We search 10 crystals of space group Cmmm that contain oxygen for a mean nearest-neighbour distance of 2.139 Å, within 0.010 Å. Each candidate needs its own calculation. These use PET-MAD-S 1.6 in UPET.

The mean atomic mass is already known for each candidate. The table lists it.

```
candidate	mean atomic mass (u)
RhWS2O2	63.81
HfSiO4	45.10
V2O5	25.98
MoSeO6	33.86
VInS2O2	43.65
WGeO4	53.41
CrMoO6	30.49
TaInS2O2	65.31
HfSnO4	60.20
HfGeO4	52.52
```

Earlier data on crystals of space group Cmmm that contain oxygen help here. In these, the mean nearest-neighbour distance is mostly larger where the mean atomic mass is higher. This tells us which candidate to try.

We start with WGeO4. The result is 1.905 Å. The result is below the target. The next candidate should have a higher mean atomic mass. We take TaInS2O2, whose mean atomic mass is 65.31 u. It gives 2.157 Å. Draw a straight line through the last two points. It meets the target at a mean atomic mass of about 64.46 u. We take RhWS2O2, with 63.81 u, which gives 2.125 Å. Look at the range of mean atomic mass that the search points to. It runs from 63.81 u to 65.31 u. This range follows from the results so far and from the rule that guided the search. None of the remaining candidates lies in it. Of all crystals tried in the three runs, RhWS2O2 came nearest, at 2.125 Å. So the search ends without finding the wanted crystal.